This section seeks the biaxial strain in the (0001) plane for which Co3RuSi4 (R3) attains a strain normal to the plane of -1.75 %, allowing a deviation of 0.20 %. The strain normal to the plane is calculated with CHGNet 0.3.0 using the chgnet package. Runs were possible at -1.5, -0.75, +0.75 and +1.5 % only, and the discussion below is confined to these settings.

The first calculation, at -1.5 %, gives 1.96 %. At -0.75 %, the calculation gives 0.86 %. This setting was selected because the preceding value was too high and because a crystal that is stretched in a plane usually gets thinner across it.

The straight line defined by the last two results crosses the target at roughly +1.03 %. The run at +0.75 %, the nearest setting, gives -0.86 %. A linear estimate based on the last two runs places the target near +1.53 %. The closest setting that can be used is +1.5 %, and there the result is -1.68 %. With this result, the target of -1.75 % is met within the tolerance, and the search concludes after four runs.